It is to be determined which of 15 crystals that contain bismuth reaches a formation energy of −0.89 eV/atom, with a tolerance of 0.04 eV/atom. The calculations are run one candidate at a time in UPET 0.3.1, with PET-MAD-S 1.6+D3(BJ). Values of volume per atom, known for each candidate from previous calculations, are summarised in the following table.

| candidate | volume per atom (Å³) |
|---|---|
| Bi2Sb2Te2SeS3 (Pm) | 28.30 |
| CuBiCl4 (C2/m) | 24.89 |
| LiBiCl4 (C2/m) | 25.49 |
| Bi3SbTe6 (R3m) | 34.45 |
| BiSbAs2Te5Se (Cm) | 30.56 |
| Bi2TeSeS (C2/m) | 29.63 |
| Bi2Sb2Te5Se (Cm) | 32.98 |
| Bi2TeSeS (R3m) | 29.44 |
| NaBiS2 (Fdd2) | 23.13 |
| BiSb2AsTe5Se (Cm) | 31.33 |
| BiSCl (Pnma) | 25.75 |
| AuBiBr4 (Cmmm) | 33.10 |
| BiSbTeSeS (P2/m) | 28.85 |
| BiSbS3 (R3m) | 24.96 |
| LiBiNF (R3m) | 14.19 |

The candidates were chosen with the help of a trend seen in earlier results for crystals that contain bismuth: where the volume per atom is larger, the formation energy is mostly higher as well.

For BiSbAs2Te5Se, the first candidate, a formation energy of −0.09 eV/atom is calculated. With the result above the target, NaBiS2 is calculated next, as its volume per atom of 23.13 Å³ is smaller. This yields −0.96 eV/atom. Following a straight line through the last two results, a volume per atom of about 23.73 Å³ should fit. CuBiCl4, with 24.89 Å³, is the nearest remaining and gives −0.92 eV/atom. This crystal matches the target of −0.89 eV/atom within the tolerance and is taken as the result of the search.